### Screening crystals that contain silicon for a prescribed volume per atom

Among 14 crystals that contain silicon, we seek one with a volume per atom of 14.27 Å³ within 0.50 Å³. The volume per atom is calculated for one candidate at a time with PBE in VASP.

The candidates and their known mean atomic mass are listed as follows.

| candidate | structure | mean atomic mass (u) |
|---|---|---|
| Pt6Si2Ge | P-6 | 144.4 |
| Si3Sb4 | P6_3 | 81.6 |
| Tb3Co2Si3 | Cmcm | 84.9 |
| ZnSiN2 | P-6m2 | 30.4 |
| ScMnSiGe2 | Cmmm | 54.6 |
| TiTa2Si4Ge2 | C2 | 74.2 |
| Tb5Fe2Si | I4/mcm | 116.8 |
| Cu6SiSn | Pmm2 | 66.0 |
| Zr2Mn4Si5 | Ibam | 49.3 |
| TiVW2Si4 | Pmm2 | 72.4 |
| TiSi3O8 | P2/m | 21.7 |
| Ta2Si3Ge3C2 | Imm2 | 68.8 |
| Mg3Ga9NiSi5 | P-62m | 50.0 |
| Ru6MoSi6 | P6/mmm | 67.0 |

As earlier results for crystals that contain silicon show, candidates whose mean atomic mass is higher usually have a volume per atom that is larger as well. The search is steered by this trend.

1. The search starts with Tb5Fe2Si, which gives 23.41 Å³.
2. With the result too high, Ru6MoSi6 is selected for its lower mean atomic mass (67.0 u). Its calculated value is 14.28 Å³.

With this result, the desired crystal has been found after two runs in total.